# Adjustment of pressure to reach a chosen minimum direct gap for BaClF (P4/nmm)

Calculations with PBEsol in Quantum ESPRESSO serve to establish the pressure at which BaClF (P4/nmm) attains a minimum direct gap of 5.169 eV, within 0.010 eV. The available runs are restricted to the settings 0, 1.5, 3 and 6 GPa.

Starting at 0 GPa, the calculation returns 5.229 eV. Because the initial run was made at the extreme setting and its value was too high, the search could continue in one direction only. At 1.5 GPa the value is 5.171 eV. This meets the target within the tolerance, and the search is concluded.